Problem: at which strain along [110] under uniaxial stress does the volume per atom of Si (diamond) reach 20.20 Å³, within 0.02 Å³? We answer this with calculations using PBE in VASP 6.6.1. Runs are possible only at the settings -2, -1, 0, +1 and +2 %.

Step 1: run at 0 %. The value is 20.44 Å³. We have a value that is too high. It is known that stretching a crystal usually gives it more volume. That points the search toward -2 %. With -2 % we obtain 20.19 Å³. The result agrees with the target 20.20 Å³ within the tolerance. We stop after two runs. The exact target of 20.20 Å³ would correspond, by interpolation, to about -1.92 %.